Finding the share of N replaced by O that gives Si3Ge3N8 (P-6) a chosen distance to the site's neighbours

This example asks at which share of N replaced by O the distance to the site's neighbours of Si3Ge3N8 (P-6) equals 1.933 Å, to within 0.005 Å. We answer it by calculations in Quantum ESPRESSO with PBEsol. Calculations are available only at the following settings: 0, 4.17, 6.25 and 12.5 %.

We start at 4.17 % and obtain 1.918 Å. The value is too low. Since one run cannot tell us in which direction to move, we try a second setting, 6.25 %, and obtain 1.924 Å.

The last step went the right way but not far enough, so the next run is at 12.5 %, further on. It gives 1.936 Å. This lies close enough to the target, and we stop here.